Screening crystals of space group P3m1 for a specified band gap

Out of 12 crystals of space group P3m1, I looked for one with a band gap of 3.138 eV, within 0.080 eV. Each candidate was calculated in turn using RPBE in Quantum ESPRESSO.

For each candidate, the known mean atomic mass is shown in the table below.

| candidate | mean atomic mass (u) |
|---|---|
| ScAlN2 | 25 |
| InAlN2 | 42 |
| SiSn3 | 96 |
| GeSn3 | 107 |
| ScGaN2 | 36 |
| ZnGeN2 | 42 |
| ZnCd2SeS2 | 72 |
| Sn3C | 92 |
| BeCd2SeS2 | 63 |
| GaInN2 | 53 |
| Al3InN4 | 31 |
| AlIn3N4 | 53 |

Earlier results for crystals of space group P3m1 show that those with a higher mean atomic mass mostly have a smaller band gap, and this was used to guide the choice of candidates.

I began with InAlN2, which gives 0.904 eV. Since the result is too low, I moved to ScAlN2, whose mean atomic mass is lower at 25 u, and this gives 3.158 eV. Since this is within the tolerance, the search ended here with the crystal that was being looked for, having needed two runs.